**A survey of films with (0001) faces that contain oxygen in pursuit of a target ionisation energy**

Calculations with LDA in VASP are used to identify which of 9 films with (0001) faces that contain oxygen reaches an ionisation energy of 5.3 eV, within 0.1 eV. The candidates are treated one at a time. The geometries were not optimised in these calculations but taken from an earlier relaxation with PBEsol.

For each candidate, the band gap is already known from previous calculations:

```
candidate       crystal structure    film  band gap (eV)
Ti3Zn2O8(0001)               R-3m  14.1 Å            2.1
CdSnO3(0001)                  R-3  20.0 Å            1.4
Rh2O3(0001)                  R-3c   9.2 Å            0.4
Lu2O3(0001)                 P-3m1  11.4 Å            3.5
GeO2(0001)                 P3_221   9.5 Å            3.4
Sc2O3(0001)                  R-3c   7.1 Å            4.7
LiNbO3(0001)                  R-3   4.7 Å            4.0
Al2O3(0001)                P3_121  11.0 Å            3.4
Y2O3(0001)                   R-3c  10.0 Å            2.5
```

The choice of candidates is guided by a trend seen in earlier results for films with (0001) faces that contain oxygen, in which a larger band gap is mostly accompanied by a higher ionisation energy.

The first candidate is Ti3Zn2O8(0001), whose ionisation energy comes out as 6.9 eV.

The last result lies above the target, which points to a crystal with a smaller band gap. Rh2O3(0001), at 0.4 eV, produces 5.3 eV.

This is the crystal the search was meant to find, and it took two runs to reach it.